Finding a target shear modulus among crystals of space group C2/m

Goal: a shear modulus of 46 GPa, to within 4 GPa. The candidates are 12 crystals of space group C2/m. MACE-MPA-0+D3(BJ) calculations in MACE are run for one at a time. Below is the mean nearest-neighbour distance of each candidate, taken from earlier calculations.

```
candidate,mean nearest-neighbour distance (Å)
Mg5Zn2O7,2.105
Zn2GePb2O8,1.977
MgTiO3,1.905
NaSc2AgO4,2.200
Ce3ZrO8,2.278
Sr2ZrHfO6,2.170
ZnSnO3,1.973
BiSbTeSe2,2.884
Sc5InN6,2.224
HfTiSn2S8,2.492
RbK5Br6,3.266
LiAsBr4,2.659
```

A rule from earlier results applies to crystals of space group C2/m. Those with a larger mean nearest-neighbour distance mostly have a lower shear modulus. So the mean nearest-neighbour distance guides the choice.

The search begins with Zn2GePb2O8. It gives 31 GPa.

That is too low. So a crystal with a smaller mean nearest-neighbour distance comes next: MgTiO3, whose mean nearest-neighbour distance is 1.905 Å. It gives 70 GPa.

Too high. We move to a larger mean nearest-neighbour distance and pick ZnSnO3 (1.973 Å). The result is 45 GPa.

Close enough. This is the crystal with a result near 46 GPa, and no more candidates are needed.